The aim is to find the share of In replaced by Pb at which InFe (P6/mmm) has a maximum zone-centre vibration frequency of 255.23 cm⁻¹, to within 3.00 cm⁻¹. Runs are made with r2SCAN in the unnamed plane-wave code. Possible runs are restricted to the settings 0, 16.7, 50, 83.3 and 100 %.

At 83.3 % the result is 232.15 cm⁻¹. This is too low, and one run does not show which way to go, so a second run is made at 16.7 %. It gives 273.20 cm⁻¹. From the last two results, a straight line meets the target at roughly 46 %. The run at 50 %, the closest available, gives 254.56 cm⁻¹. With this, the target 255.23 cm⁻¹ is met within the tolerance. The search is complete.